For HfTi2VO8 (Cm), the biaxial strain in the (001) plane is varied until the band gap reaches 0.32 eV within 0.01 eV. Each run is a PBE calculation in Quantum ESPRESSO 7.5. The data set covers -1.5, 0, +1.5 and +3 % and no intermediate settings.

Starting at 0 % gives a value of 0.25 eV. The value is below the target. With only one run, the direction is not yet known, so +1.5 % is tried next and gives 0.32 eV. That result is close enough to 0.32 eV, and the search stops after two runs.